For K3Sb2Cl9 (P321), we look for the biaxial strain in the (0001) plane at which the density equals 2.57 g/cm³ to within 0.01 g/cm³. Each run uses PBEsol in VASP. Runs are possible only at -3, -1.5, 0, +1.5 and +3 %, so the answer is limited to these settings.

The first run, at −3 %, gives 2.62 g/cm³. Setting 0 % is tried next and gives 2.52 g/cm³. The choice follows from the last result being too high, since stretching a crystal usually lowers its density.

A straight line through the last two runs reaches the target at about −1.5 %. The nearest available setting is −1.5 %, which gives 2.57 g/cm³. That meets the target of 2.57 g/cm³ within the tolerance. The search ends after three runs.